Among 13 crystals that contain arsenic, you look for a bulk modulus of 70.7 GPa, with a tolerance of 1.0 GPa. The calculations run one by one in UPET 0.3.1 with PET-OMAD-S.

The following table shows, for each candidate, the volume per atom that earlier calculations report.

```
candidate    structure  volume per atom (Å³)
GaIn3As3N         Pmm2                23.185
Ga2In3As3P2        R3m                24.910
Al4As3P           Amm2                22.250
In5Sb3As2          R3m                32.015
CaAl2GaAs         P3m1                21.308
BaFe2As2        I4/mmm                18.932
Al2AsP          P4/mmm                17.003
In4As3P             Pm                27.512
Al2In3SbAs4         Cm                27.200
AlGa7As5P3          Cm                21.724
AlGa2In3As6         Cm                25.434
Ga4BAs5            R3m                20.813
CaMg2AsN        P4/mmm                16.897
```

The choice follows a trend from earlier results for crystals that contain arsenic. Where the volume per atom is larger, the bulk modulus is mostly lower.

1. The first candidate is Al2In3SbAs4, and its bulk modulus comes out as 54.7 GPa.
2. To raise the value, you take AlGa7As5P3, with a smaller volume per atom (21.724 Å³), and obtain 69.9 GPa.

With 69.9 GPa, AlGa7As5P3 is close enough to 70.7 GPa, and you stop after two runs.